For C (diamond) we are looking for the strain along [111] under uniaxial stress that gives a shear modulus of 523.39 GPa, with a tolerance of 2.00 GPa. The calculations use PBEsol in Quantum ESPRESSO 7.5. The settings we can run are -2.4, -1.2, 0, +1.2 and +2.4 %, and those are the only ones available to us.

We begin at 0 %, which gives 529.27 GPa.

That is too high, and from one run we can't tell which way to go. So we try +2.4 % as well, which gives 508.59 GPa.

The linear estimate from the last two runs is about +0.7 %. We take +1.2 %, the nearest setting we have, which gives 519.18 GPa.

So the search ends without a setting that works. The results for 0 % and +1.2 % sit on either side of 523.39 GPa, and each is outside the tolerance. Of the two, +1.2 % comes closest, with 519.18 GPa. Drawing a straight line between them, we would reach the target at roughly +0.7 %.